## Search for a wanted maximum zone-centre phonon frequency without LO shift among crystals that contain tellurium

Among 10 crystals that contain tellurium, the task is to find one with a maximum zone-centre phonon frequency without LO shift of 210.49 cm⁻¹, within 6.00 cm⁻¹. The maximum zone-centre phonon frequency without LO shift is calculated with PET-MAD-S 1.6+D3(BJ) in UPET, one candidate at a time. The table below lists the mean nearest-neighbour distance of every candidate, taken from earlier calculations.

| candidate | mean nearest-neighbour distance (Å) |
|---|---|
| ScBi2SbTe6 (Cm) | 2.9695 |
| MgCd4Te3Se2 (R3m) | 2.6941 |
| Hg2TeS (P3m1) | 2.6213 |
| Ga3In3Te2Se4 (Cm) | 2.5499 |
| Cd2Hg2Te3Se (Cm) | 2.7452 |
| Al3Ga5Te8 (P3m1) | 2.5631 |
| Bi2TeSeS (R3m) | 2.9457 |
| W2Mo2TeSe7 (P3m1) | 2.5438 |
| Bi4Te3S3 (Cm) | 2.9158 |
| SbAsTeSe2 (P2/m) | 2.7570 |

For crystals that contain tellurium, earlier results indicate that the maximum zone-centre phonon frequency without LO shift is mostly lower where the mean nearest-neighbour distance is larger. The choice of candidates follows this trend. Starting with MgCd4Te3Se2, the calculated maximum zone-centre phonon frequency without LO shift is 307.65 cm⁻¹. Since the value is too high, the next choice is Bi4Te3S3, with a larger mean nearest-neighbour distance of 2.9158 Å. The result is 229.08 cm⁻¹. A straight line through the last two results puts the target at a mean nearest-neighbour distance of about 2.9683 Å. Of the candidates left, ScBi2SbTe6 comes nearest, at 2.9695 Å, and it gives 211.71 cm⁻¹. ScBi2SbTe6 meets the target with 211.71 cm⁻¹, after three runs.